**Adjustment of biaxial strain in the (110) plane to reach a specified band gap for SiO2 (P4_12_12)**

For SiO2 (P4_12_12), the biaxial strain in the (110) plane yielding a band gap of 5.41 eV to within 0.01 eV is sought. LDA calculations with VASP 6.6.1 are used for this purpose. Runs could be performed at 0, +1, +2 and +3 % only.

A value of 5.51 eV results from the initial calculation at 0 %. The value from the first run at an extreme setting was found to be too high, which left settings on one side only. +2 % was taken next and gave 5.44 eV.

A linear estimate from the last two runs places the target near +2.9 %, so the closest available setting, +3 %, is used next and yields 5.41 eV. The target of 5.41 eV is thus met within the tolerance, and no further runs were required.